# Looking for the right minimum direct gap among crystals of space group Pnnm

Which of 10 crystals of space group Pnnm has a minimum direct gap of 1.466 eV, within 0.070 eV? To find out, we calculate the minimum direct gap with HSE06 in VASP, one candidate at a time. The crystal structures were relaxed beforehand with r2SCAN, a different method from the one used for these values.

To guide the search, the mean atomic mass of each candidate is listed below:

```
candidate  mean atomic mass (u)
FeSe2                     71.26
FeS2                      39.99
AlS                       29.52
GaSe                      74.35
SiGe                      50.36
RuSb2                    114.86
AlSe                      52.98
OsP2                      84.06
OsS2                      84.78
RuP2                      54.34
```

Past results for crystals of space group Pnnm point the way, since a higher mean atomic mass in these crystals has mostly come with a smaller minimum direct gap.

AlSe goes first, and its minimum direct gap comes out at 2.376 eV.

The value lies above the target. A crystal with a higher mean atomic mass should help, so OsS2 (84.78 u) is next, giving 1.264 eV.

A linear estimate from the last two results points to a mean atomic mass near 79.00 u. Of those still untested, GaSe is closest at 74.35 u, and it comes out at 2.329 eV.

On a straight line through the last two results, the target falls at a mean atomic mass of about 82.80 u. So we try OsP2, the closest one left at 84.06 u, and get 1.884 eV.

Here the search runs out of options. The results and the rule behind the search agree that the mean atomic mass should lie between 84.06 u and 84.78 u, and no candidate we have not yet tried comes within those bounds. For comparison, OsS2 got closest, at 1.264 eV.